A target lattice parameter c of 12.4847 Å, with a tolerance of 0.0200 Å, is set for La2PdO4 (I4/mmm). The required pressure is located by calculations with PET-OMat-S in UPET. Runs are possible only at the following settings: 0, 2, 4, 6 and 8 GPa.

The first run, at 0 GPa, gives 12.6454 Å. The value obtained so far is too high. Since pressure usually shortens the lattice parameters, 2 GPa was run next, and 12.5383 Å was obtained. The change was in the right direction but too small. A further step to 6 GPa is made and gives 12.3436 Å. A straight-line estimate through the last two points gives about 3.1 GPa. The nearest available setting is 4 GPa, and it yields 12.4376 Å. The search ends without a setting being found. The results for 2 GPa and 4 GPa, which are neighbours among the available settings, enclose 12.4847 Å, yet both lie outside the tolerance. 4 GPa comes closest, at 12.4376 Å. By linear interpolation, 12.4847 Å would be reached at about 3.1 GPa.